To find which of 10 crystals of space group I-4 reaches a maximum zone-centre phonon frequency without LO shift of 801 cm⁻¹ within 20 cm⁻¹, we ran MACE-MPA-0+D3(BJ) calculations in MACE 0.3.16, one candidate at a time.

Earlier calculations had given the mean nearest-neighbour distance for every candidate, as shown in the following table.

```
candidate,mean nearest-neighbour distance (Å)
CsLaAu4O8,2.1193
CdCu2GeTe4,2.5971
SiGeSn2O8,1.7910
NaLiIn2Se4,2.5864
ZrHfTiSiS8,2.2952
Zr2TiSiO8,1.8280
ZrHfTiSiSe8,2.4580
HfGe2SnO8,1.8449
Ca2SiGeN4,1.9366
Zr2HfSnO8,2.0470
```

Among crystals of space group I-4, a larger mean nearest-neighbour distance had mostly gone with a lower maximum zone-centre phonon frequency without LO shift in earlier results, and we chose candidates accordingly.

First calculated was CsLaAu4O8, with a maximum zone-centre phonon frequency without LO shift of 609 cm⁻¹. The result fell short of the target, so we went to Zr2TiSiO8, whose mean nearest-neighbour distance of 1.8280 Å is smaller. It gave 794 cm⁻¹. It was within the tolerance, so this crystal was the one sought and the search stopped.